# On the biaxial strain in the (11-20) plane required for a given strain normal to the plane of ZnTe (wurtzite)

Calculations with PBEsol, performed in VASP, are used to determine the biaxial strain in the (11-20) plane at which ZnTe (wurtzite) attains a strain normal to the plane of -1.91 %, to within 0.20 %. The set of settings at which calculations were possible is limited to -3, -1.5, +1.5 and +3 %.

The first calculation, at +1.5 %, gives -1.06 %.

The search has so far produced a value that is too high. As a crystal that is stretched in a plane usually gets thinner across it, the next run is made at +3 %, which returns -1.97 %.

The result is therefore within the tolerance, and the search concludes.